Which of the crystals that contain indium has the desired maximum zone-centre phonon frequency without LO shift?

The task is to find, among 9 crystals that contain indium, one whose maximum zone-centre phonon frequency without LO shift equals 154.20 cm⁻¹ to within 20.00 cm⁻¹. Candidates are calculated one after another with PBEsol, using SIESTA 5.4.2. The candidates are listed below together with their mean atomic mass, which is known beforehand.

\begin{tabular}{lrr}
\hline
candidate & structure & mean atomic mass (u) \\
\hline
InTe & I4/mcm & 121 \\
MgInPd2 & Heusler & 88 \\
ScInBi2O6 & R-3 & 67 \\
ZnIn2 & fluorite & 98 \\
GaIn3AsN3 & P3m1 & 66 \\
SrIn & CsCl type & 101 \\
In3Sb2As & I-4m2 & 110 \\
GaInSbP & Pmm2 & 84 \\
AlInO3 & R32 & 38 \\
\hline
\end{tabular}

Previous results for crystals that contain indium reveal that the mean atomic mass and the maximum zone-centre phonon frequency without LO shift tend to move in opposite directions, those with a higher mean atomic mass mostly having a lower maximum zone-centre phonon frequency without LO shift. This helps to narrow the search. For MgInPd2, the first crystal examined, the result is 260.49 cm⁻¹. Since the value is too high, the next candidate should have a higher mean atomic mass. SrIn, with 101 u, gives 111.54 cm⁻¹. A linear estimate from the last two results gives a mean atomic mass of about 97 u. ZnIn2 is nearest among those left. Its mean atomic mass is 98 u, and it gives 150.77 cm⁻¹. This crystal is therefore the one sought, and the search ends here.